Calculations with GFN1-xTB, run in tblite, are used to locate the strain along [001] under uniaxial stress at which the transverse strain of SiGeSn2 (Pmm2) comes to -0.19 %, with a tolerance of 0.04 %. Calculations are available at -1, -0.5, +0.5 and +1 % and at no other settings.

The search opens with a run at -0.5 %, which gives 0.19 %. The value so far is too high. Since a crystal that is stretched in one direction usually shrinks across it, the next setting is +0.5 %, which gives -0.19 %. That is close enough to the target of -0.19 %, so no further run is needed.